For Mg2GeSnN4 (Pc), the aim is a volume per atom of 12.72 Å³, within 0.02 Å³, and the quantity to be varied is the biaxial strain in the (100) plane. The calculations were carried out at the PET-MAD-S 1.6+D3(BJ) level in UPET. Calculations are, however, available only at -0.75, 0, +0.75 and +1.5 %, so the answer must be drawn from these settings alone.

The calculation at +1.5 % returns 12.97 Å³.
It is known that stretching a crystal usually gives it more volume. As the result obtained so far is too high, the search moves accordingly to +0.75 %, where the value is 12.85 Å³.
A straight line through the last two runs reaches the target at about -0.06 %. The nearest available setting is 0 %, which gives 12.73 Å³.
This agrees with the target of 12.72 Å³ to within the tolerance, and the search ends after three runs.